Which of 13 point defects in crystals that contain tungsten has a maximum gap near the Fermi level of 1.35 eV, within 0.03 eV? The maximum gap near the Fermi level is calculated for one candidate at a time, with GFN1-xTB in tblite.

The following table shows the change in volume per atom for each candidate, taken from earlier calculations.

| candidate | crystal structure | defect | change in volume (%) |
|---|---|---|---|
| W2Se3S | P3m1 | P-doped, cell of 24 atoms | -1.42 |
| W4SeS7 | Cm | P-doped, cell of 24 atoms | -1.72 |
| WSe2 | P6_3/mmc | 12.5% Ta, +0.8% biaxial strain in the (0001) plane | -1.07 |
| WMoSeS3 | P3m1 | As-doped, cell of 24 atoms | -1.84 |
| W2SeS3 | P3m1 | Te-doped, cell of 24 atoms | 1.49 |
| WMoSe3S | P3m1 | As-doped, −2% biaxial strain in the (0001) plane, cell of 24 atoms | -2.26 |
| WMoSe4 | P-6m2 | Cr-doped, cell of 24 atoms | -2.73 |
| W3MoSe4S4 | P-6m2 | P-doped, cell of 36 atoms | -0.92 |
| WMo2Se3S3 | Cm | 11.1% P | -1.09 |
| WMoS4 | P-6m2 | Ta-doped, cell of 24 atoms | -0.57 |
| WMoSe2S2 | P-6m2 | Cr-doped, cell of 24 atoms | -2.73 |
| W3MoS8 | Pmm2 | N-doped, cell of 24 atoms | -0.97 |
| WSeS | P-6m2 | Cr-doped, cell of 36 atoms | -1.48 |

Earlier results for point defects in crystals that contain tungsten show that those with a larger change in volume per atom mostly have a larger maximum gap near the Fermi level. This trend guided the choice of candidates. The first candidate is WMo2Se3S3 with 11.1% P. Its maximum gap near the Fermi level is 1.02 eV. This falls short of the target. Ta-doped WMoS4 is chosen next, since its change in volume per atom of -0.57 % is larger. The result is 0.92 eV. For Ta-doped WMoS4, the value went the wrong way. So the change in volume per atom alone does not decide the result. The search goes on. With the value too low, Te-doped W2SeS3 is chosen next for its larger change in volume per atom of 1.49 %. The calculation returns 1.35 eV. The crystal meets the condition. The search took three runs.